Screening crystals of space group R3m for a crystal with a given effective hole mass

Target: an effective hole mass of 1.28 mₑ, with a tolerance of 0.05 mₑ. Candidates: 11 crystals of space group R3m. Each is calculated in turn with PBE in CP2K. All structures used here come from a prior relaxation with LDA. We start from the minimum direct gap of each candidate, known from earlier calculations:

```
candidate,minimum direct gap (eV)
Cs2In2Br3F3,2.8
ScZnAlO4,3.4
TiSi3O8,4.4
Al2Ga2In3P7,1.1
MgZn4S5,2.4
Y3GaInN5,1.5
Hf2AgIrSn2,1.3
Si4SnC5,2.8
Zn3Cd2Se2S3,1.2
YSc2In2N5,1.1
Al5SbAs3P,0.8
```

We choose candidates with one rule in mind: in earlier results for crystals of space group R3m, those with a larger minimum direct gap mostly had a larger effective hole mass.

The calculation for Al5SbAs3P, our first candidate, gives an effective hole mass of 0.29 mₑ. That's too low, so next is a crystal with a larger minimum direct gap: Cs2In2Br3F3, at 2.8 eV. It gives 1.26 mₑ. This crystal meets the target, and the search ends after two runs.